A search among crystals that contain copper for a given formation energy

We calculate the formation energy of 14 crystals that contain copper one after the other with r2SCAN+SOC in the unnamed code, until a value lies within 0.020 eV/atom of -0.494 eV/atom. The table below lists the volume per atom of every candidate, taken from earlier calculations.

```
candidate	volume per atom (Å³)
V7Cu (Im-3m)	13.0
Cu2ZnSnSe4 (I-42m)	23.1
La2CuAu (P4/mmm)	25.5
AlCd2Cu5 (I4/mmm)	13.9
AlCu2Sn3 (Fmm2)	19.1
ZnCu2SiSe2S2 (C2)	19.4
Al2Cu (I4/mcm)	14.4
TlCuTe2 (I-42d)	31.3
CuAuSn (R-3m)	19.0
BaAl3Cu (I4mm)	22.0
Cu2ZnSnSe4 (I-4)	23.1
GaCu7 (Fm-3m)	11.8
La2CuAg (P4/mmm)	25.9
La2CuPd (P4/mmm)	24.5
```

The search draws on a trend seen earlier for crystals that contain copper: a larger volume per atom mostly comes with a lower formation energy. For Al2Cu, the first candidate, the formation energy comes out at -0.164 eV/atom. To bring the value down, BaAl3Cu is chosen for its larger volume per atom of 22.0 Å³. It yields -0.242 eV/atom. Too high. Next is La2CuAu, whose volume per atom is larger at 25.5 Å³. Result: -0.486 eV/atom. This crystal fits the requirement within the tolerance, which completes the search after three runs.